Search for the strain along [100] under uniaxial stress that gives Al2SbP (P-4m2) a target volume per atom

The strain along [100] under uniaxial stress is to be found at which Al2SbP (P-4m2) has a volume per atom of 24.872 Å³, within 0.030 Å³. Calculations are done with PBE in VASP. Calculations are possible at -2.4, -1.2, 0, +1.2 and +2.4 % and at no other setting.

A first run at 0 % gives 25.185 Å³. The value so far is too high. Since stretching a crystal usually gives it more volume, -2.4 % was run next. It gave 24.870 Å³. The target is reached within the tolerance, and the search is stopped. For exactly 24.872 Å³, interpolation gives about -2.38 %.